A target mean nearest-neighbour distance for NiO2 (single layer) and the biaxial strain in its plane that yields it

We vary the biaxial strain in its plane for NiO2 (single layer). The goal is a mean nearest-neighbour distance of 1.885 Å, within 0.002 Å. The calculations use PBEsol in Quantum ESPRESSO. The calculations can be done only at -1.5, 0, +1.5 and +3 %.

We start at 0 %. The result is 1.860 Å. The last result was too low. The next step follows from the fact that stretching a crystal usually moves its atoms apart. We therefore try +1.5 %. The run gives 1.872 Å. The last two runs give a linear estimate of about +3.1 %. The nearest available setting is +3 %. There we get 1.884 Å. This value is close enough to the target. No further runs are needed.